Sought: the strain along [0001] under uniaxial stress at which Mo6SnS8 (R-3) has a volume per atom of 17.959 Å³, within 0.008 Å³. Calculations with PBEsol in GPAW 26.7.0. Only the settings -1.6, -0.8, 0, +0.8 and +1.6 % are available for runs.

Run 1 at 0 %: 17.897 Å³. The result is too low, and stretching a crystal usually gives it more volume. The search therefore continues with +1.6 %, giving 17.973 Å³. The runs at 0 % and +1.6 % bracket the target. Next, +0.8 % between them, giving 17.934 Å³. The target 17.959 Å³ lies between the results for +0.8 % and +1.6 %, yet both miss the tolerance. The nearest is +1.6 %, at 17.973 Å³. Interpolating linearly gives roughly +1.31 %.